Screening crystals of three elements for a given band gap

The aim is to find which of 11 crystals of three elements has a band gap of 3.98 eV, within 0.20 eV. The band gap is calculated with WC in GPAW, one candidate at a time. Structural relaxation was done separately, with PBEsol, before the properties were calculated.

The table lists each candidate together with its mean atomic mass, which is already known.

```
candidate  structure  mean atomic mass (u)
TaNbN2          P3m1                 75.47
Si2As2O       Cmc2_1                 44.40
Y2ZrO5          C2/c                 43.63
CrTeO6          P4mm                 34.45
ScNbO4          Cmmm                 33.64
GeSnS4           I-4                 53.26
TaAlO4          C2/m                 45.32
ZrTa2C3        P-3m1                 81.53
TiSnS           P3m1                 66.21
RuBiO3           R3c                 71.61
ScGa3O6           Cm                 35.01
```

Earlier results for crystals of three elements show that those with a higher mean atomic mass mostly have a smaller band gap. This guides the choice of candidates. Starting with Y2ZrO5, the search obtains a band gap of 4.26 eV. Because the last result is too high, the search moves to a crystal with a higher mean atomic mass, namely TaAlO4 (45.32 u). The result is 4.05 eV. That result is within the tolerance, so this is the crystal that was sought.